To find a crystal among 13 films that contain titanium with an ionisation energy of 7.876 eV (within 0.100 eV), I calculated candidates one at a time using LDA in VASP 6.6.1.

The table below lists the band gap of each candidate, as known from earlier calculations.

\begin{tabular}{lrrr}
\hline
candidate & crystal structure & film & band gap (eV) \\
\hline
TiSnO4(100) & I-4m2 & 5.7 Å & 2.134 \\
TiO2(001) & I4\_1/amd & 14.2 Å & 1.363 \\
ZrTi3O8(100) & Cmmm & 9.7 Å & 1.526 \\
Sr2TiSnO6(100) & I4/m & 11.1 Å & 2.692 \\
HfTiO4(100) & P-42\_1m & 4.7 Å & 3.666 \\
ZrTiO4(010) & Pc & 9.8 Å & 3.578 \\
Sc2TiSiO7(010) & Cm & 8.6 Å & 3.865 \\
Ti2Ni2SiGe(100) & Pmn2\_1 & 3.6 Å & 0.147 \\
Ti3O5(001) & Cmcm & 4.9 Å & 0.698 \\
TiZnMoO6(010) & Cm & 3.7 Å & 2.818 \\
MgTi2O5(001) & Cmcm & 14.8 Å & 2.230 \\
Cs2TiIBrCl4(100) & I4mm & 7.4 Å & 1.506 \\
TiSiO4(010) & Cmmm & 6.2 Å & 1.370 \\
\hline
\end{tabular}

Among films that contain titanium, a larger band gap mostly goes with a higher ionisation energy, at least in earlier results. That is a useful guide here.

Starting with TiO2(001), the result is 6.502 eV. Too low. Moving to a larger band gap, the next candidate is TiZnMoO6(010) at 2.818 eV, giving 7.604 eV. A straight line through the last two results puts the target at a band gap of about 3.177 eV. Of those left, ZrTiO4(010) comes nearest (3.578 eV), and it gives 7.903 eV. It falls within the tolerance, so the crystal has been found.